Screening of crystals of three elements for a target minimum direct gap

The minimum direct gap of 10 crystals of three elements is computed candidate by candidate at the mBJ level in VASP until a value of 2.9 eV within 0.1 eV is obtained. Structural relaxation was performed separately, using r2SCAN, before the properties were computed.

The following table gives the mean atomic mass of each candidate, which is known in advance.

| candidate | structure | mean atomic mass (u) |
|---|---|---|
| ZnSnAs2 | I-42d | 83 |
| HfTiO4 | Pc | 48 |
| AlInO3 | R3c | 38 |
| SrMoS4 | I4_1/a | 52 |
| YGa2N3 | C2/c | 45 |
| LaScO3 | P3m1 | 46 |
| CaTiO3 | cubic perovskite | 27 |
| InAlN2 | P-6m2 | 42 |
| CsSnI3 | cubic perovskite | 126 |
| MgSiAs2 | I-42d | 51 |

Candidates are selected on the basis that, for crystals of three elements, earlier results mostly link a higher mean atomic mass with a smaller minimum direct gap.

1. Calculation of the first candidate, CaTiO3, gives 3.5 eV.
2. The value exceeds the target, so a candidate with a higher mean atomic mass is chosen. For AlInO3 (38 u), 4.3 eV is obtained.
3. Contrary to expectation, the result for AlInO3 departs further from the target. The mean atomic mass thus provides only a partial guide, and the search goes on. As the result is too high, SrMoS4 is calculated next, its mean atomic mass of 52 u being higher. It yields 1.2 eV.
4. Linear estimation based on the last two results indicates a mean atomic mass of roughly 44 u. The candidate nearest to this, YGa2N3 at 45 u, results in 2.8 eV.

This crystal is therefore the one sought, and the search was ended after four runs.